Finding the biaxial strain in the (001) plane at which SiO2 (rutile) reaches a chosen volume per atom

For SiO2 (rutile), the question is what biaxial strain in the (001) plane gives a volume per atom of 7.864 Å³, within 0.010 Å³. Runs at different settings were calculated in VASP 6.6.1 with PBEsol. Only a fixed set of settings is available for the runs, namely 0, +0.8, +1.6 and +2.4 %.

At +0.8 %, the first calculation gives 7.961 Å³.

The current result is too high. From physics it is known that stretching a crystal usually gives it more volume. Following this, the next run used 0 % and gave 7.867 Å³. This result is close enough to the target of 7.864 Å³, and the search stops after two runs.